Target: a volume per atom of 14.32 Å³ within 0.10 Å³. Candidates: 11 crystals that contain niobium. Calculations: PET-OMAD-S, UPET, one at a time.

Candidates and their known mean atomic mass:

| candidate | structure | mean atomic mass (u) |
|---|---|---|
| Ti2NbRu3 | P4/mmm | 81.97 |
| NbWAsP3 | Cm | 74.10 |
| Zr5Nb | Pmm2 | 91.50 |
| TiTaNb2 | Heusler | 103.66 |
| HfNb2Mo3N6 | P3m1 | 61.35 |
| NbRe2 | CdI2 type | 155.11 |
| NbCrGe | P-62m | 72.51 |
| HfNbSi2 | Pmmn | 81.89 |
| TaNbMo2 | Heusler | 116.44 |
| ScTaNb2Mn2 | Imm2 | 86.93 |
| Ta3Nb | Fm-3m | 158.94 |

For crystals that contain niobium, earlier results indicate that mean atomic mass and volume per atom mostly rise together: a higher mean atomic mass usually means a larger volume per atom. The next candidate is picked on this basis.

Starting with HfNb2Mo3N6, the volume per atom comes out as 10.37 Å³. Too low. Next candidate, higher in mean atomic mass: TiTaNb2 (103.66 u), with 17.24 Å³. A straight line through the last two results puts the target at a mean atomic mass of about 85.68 u. Nearest among those left: ScTaNb2Mn2 (86.93 u), which gives 15.88 Å³. Linear estimate from the last two results: mean atomic mass about 67.74 u. Closest remaining candidate: NbCrGe, at 72.51 u. Result: 14.33 Å³. This meets the target of 14.32 Å³, so the search ends with this crystal.